The search covers 12 gallium-doped crystals, of which one with a substitution energy of -0.61 eV, to within 0.10 eV, is required. Each candidate is calculated individually with HSE06 in the unnamed code. The candidates, together with their changes in volume per atom from earlier calculations, are listed below.

\begin{tabular}{lrrr}
\hline
candidate & crystal structure & defect & change in volume (\%) \\
\hline
La4InTe3 & I4/mmm & Ga-doped, cell of 32 atoms & -0.7 \\
AlCo2Si2 & P-3m1 & Ga-doped, cell of 45 atoms & 0.6 \\
Ru2B3 & P6\_3/mmc & Ga-doped, cell of 40 atoms & 2.7 \\
Y5Si3 & P6\_3/mcm & Ga-doped, cell of 32 atoms & 0.7 \\
RhSn2 & I4/mcm & Ga-doped, cell of 24 atoms & -1.1 \\
Ti4Co7Ge6 & Im-3m & Ga-doped, cell of 34 atoms & 0.0 \\
Pd2Si & P-62m & Ga-doped, cell of 27 atoms & 0.7 \\
InCuTe2 & I-42d & Ga-doped, cell of 32 atoms & -1.2 \\
Hf5Si3 & P6\_3/mcm & Ga-doped, cell of 32 atoms & 0.5 \\
ZnGeO3 & R3c & Ga-doped, cell of 40 atoms & 2.0 \\
Ti3In & P6\_3/mmc & Ga-doped, cell of 24 atoms & -1.5 \\
TaC & rock salt & Ga-doped, cell of 54 atoms & -0.2 \\
\hline
\end{tabular}

For gallium-doped crystals, earlier results suggest that a larger change in volume per atom usually accompanies a higher substitution energy, and the candidates are chosen with this in mind. The first calculation, for Ga-doped Y5Si3, gives a substitution energy of 0.51 eV. This result is too high, so a crystal with a smaller change in volume per atom is taken next: Ga-doped La4InTe3, with a change in volume per atom of -0.7 %. It gives -0.20 eV. A linear estimate from the last two results suggests a change in volume per atom of roughly -1.5 %. Among the candidates left, Ga-doped Ti3In (-1.5 %) is nearest, and its calculation yields -0.65 eV. This identifies the crystal sought, and the search concludes after three runs.